**Which of the crystals that contain fluorine has the wanted mean nearest-neighbour distance?**

Our aim was to find a candidate among 9 crystals that contain fluorine with a mean nearest-neighbour distance within 0.0300 Å of 2.5819 Å. The calculations were done one crystal at a time in GPAW 26.7.0 with r2SCAN+D3(BJ). The table below lists the mean atomic mass of each candidate, which we already know.

```json
[
  {"candidate": "AuSbF4", "structure": "Cmmm", "mean atomic mass (u)": 65.8},
  {"candidate": "LiBiF4", "structure": "R-3m", "mean atomic mass (u)": 48.7},
  {"candidate": "BaCuSF", "structure": "P4/nmm", "mean atomic mass (u)": 63.0},
  {"candidate": "BaCuTeF", "structure": "P4/nmm", "mean atomic mass (u)": 86.9},
  {"candidate": "LiF", "structure": "wurtzite", "mean atomic mass (u)": 13.0},
  {"candidate": "Cs2SiF6", "structure": "Fm-3m", "mean atomic mass (u)": 45.3},
  {"candidate": "SF6", "structure": "Im-3m", "mean atomic mass (u)": 20.9},
  {"candidate": "SbF5", "structure": "P6_3/mmc", "mean atomic mass (u)": 36.1},
  {"candidate": "CsPbIF2", "structure": "P4/mmm", "mean atomic mass (u)": 101.0}
]
```

Our choice was guided by earlier results for crystals that contain fluorine, where those with a higher mean atomic mass mostly also have a larger mean nearest-neighbour distance.

For LiBiF4, our first candidate, we get a mean nearest-neighbour distance of 2.2131 Å.

Since this is too low, the next candidate should have a higher mean atomic mass. We chose AuSbF4 (65.8 u) and got 2.2232 Å.

This is lower than we want, so we went to BaCuTeF, whose mean atomic mass of 86.9 u is higher. We get 2.6555 Å.

We made three runs in total and did not find the crystal we were after. From what we have seen so far, and following the rule that guided the search, its mean atomic mass should be somewhere between 65.8 u and 86.9 u. Unfortunately, no candidate we have not tried yet lies between those two values. The best we managed was 2.6555 Å, for BaCuTeF.